### Search over the biaxial strain in its plane for a target film height of FeBi2Se4 (single layer)

The question addressed here was at which biaxial strain in its plane the film height of FeBi2Se4 (single layer) would equal 9.89 Å to within 0.03 Å. It was answered with LDA calculations in GPAW 26.7.0. The grid of settings comprised 0, +1.5, +3 and +6 % only.

The initial setting was +1.5 %, giving 9.72 Å. A second run was needed to determine the direction, because the value was too low. At +3 % it gave 9.56 Å. According to a linear estimate based on the last two runs, the target lay at about -0.1 %. The next run was therefore made at 0 %, giving 9.88 Å. The value was within the tolerance, and the search was complete after three runs.

Each calculation reported in this section appears in the table below, in the order in which it was run.

| strain (%) | height (Å) |
|---|---|
| 1.5 | 9.72 |
| 3 | 9.56 |
| 0 | 9.88 |